We're looking through 11 crystals that contain carbon for a minimum direct gap of 2.8 eV, with a tolerance of 0.1 eV. The minimum direct gap of each candidate is calculated with LDA in PySCF as we go. Before any of these calculations, the crystal structures had been relaxed with r2SCAN, which is another method. What we have to start with is the mean atomic mass of each one:

\begin{tabular}{lrr}
\hline
candidate & structure & mean atomic mass (u) \\
\hline
SiC & P4\_2/mnm & 20.05 \\
CaC2 & I4/mmm & 21.37 \\
SiC & P3m1 & 20.05 \\
Hf2Si3C5 & P3m1 & 50.13 \\
K4HfCS6 & Imm2 & 44.94 \\
SiC & wurtzite & 20.05 \\
SiC & Pnnm & 20.05 \\
Zr2Si3C5 & P3m1 & 32.68 \\
SiC & zinc blende & 20.05 \\
SiSn3C4 & P-43m & 54.03 \\
SiC & P6\_3mc & 20.05 \\
\hline
\end{tabular}

Because earlier results for crystals that contain carbon show a higher mean atomic mass mostly paired with a smaller minimum direct gap, the mean atomic mass guides which candidate to try. Our first calculation is for CaC2, which comes to 2.2 eV. This undershoots. The search turns to SiC (P4_2/mnm), whose mean atomic mass is lower at 20.05 u. The result is 2.8 eV. So this is the crystal we were looking for.